For Mo (bcc), the uniaxial strain along z is sought at which the volume per atom comes to 15.51 Å³ within 0.03 Å³. The runs use LDA in the unnamed plane-wave code. Calculations are available only at the following settings: -3, -2.5, -2, -1, -0.5, 0, +0.5, +1, +1.5, +2, +2.5 and +3 %.

Starting at −0.5 %, the value comes out as 14.99 Å³. The value so far is too low. Since stretching a crystal usually gives it more volume, the next run uses +2.5 %, which gives 15.44 Å³.

By a linear estimate, the target lies at about +2.97 %. The next run uses the nearest available setting, +3 %, and gives 15.51 Å³. The result meets the target of 15.51 Å³ within the tolerance, so no further run is needed. The search took three runs.